Using r2SCAN in VASP 6.6.1, we calculate the formation energy of 13 crystals of three elements one after the other until one reaches −0.96 eV/atom within 0.10 eV/atom. Earlier calculations give the volume per atom of each candidate, as the following table lists.

```
candidate         structure  volume per atom (Å³)
Nb2AsP                   Cm                16.737
WMo2N3                 C2/m                10.040
Mg2SiO4                Pnma                10.272
ScBiO3                P-3m1                13.268
Al2TeS                 Fmmm                25.733
La2YCd3               P-3m1                29.070
CoNi3Si8              Pm-3m                12.758
Hf3V2N5                Immm                10.841
Al8P3N5                P3m1                13.630
TaVC                   P3m1                12.394
GaBiO3     cubic perovskite                11.511
NaNbO3                  R-3                12.755
GaIn3N4                 R3m                14.595
```

Among crystals of three elements, a larger volume per atom mostly goes with a higher formation energy, as earlier results show. The search uses this relation to choose its candidates.

A first calculation, for Mg2SiO4, returns −3.13 eV/atom. This result is too low, so we turn to a crystal with a larger volume per atom: La2YCd3, whose volume per atom is 29.070 Å³. It gives −0.38 eV/atom. Drawing a straight line through the two latest results, we expect the target at a volume per atom of roughly 25.105 Å³. Al2TeS, with 25.733 Å³, lies nearest among the rest. It yields −0.38 eV/atom. The value lies above the target. We therefore choose Nb2AsP, with a smaller volume per atom of 16.737 Å³, and obtain −0.95 eV/atom. This is the crystal the search looks for, and the search ends after four runs.